The question addressed here is which biaxial strain in the (0001) plane brings the in-plane stress of SiO2 (P3_121) to −1.864 GPa, to within 0.200 GPa, and it is answered by a series of BKS calculations with LAMMPS 22 Jul 2025. Within the present set of calculations, the setting can take only the values -2, -1, +1 and +2 %, and values in between are not accessible.

We begin at +1 %, where the calculation yields 0.908 GPa. As the current result is too high and more stretching needs more tensile stress, the search continues on the side this indicates, with −2 %. That run gives −1.999 GPa. That is close enough to the target, so the search stops at this point, having taken two runs. Interpolation between the results places the exact value of −1.864 GPa at about −1.86 %.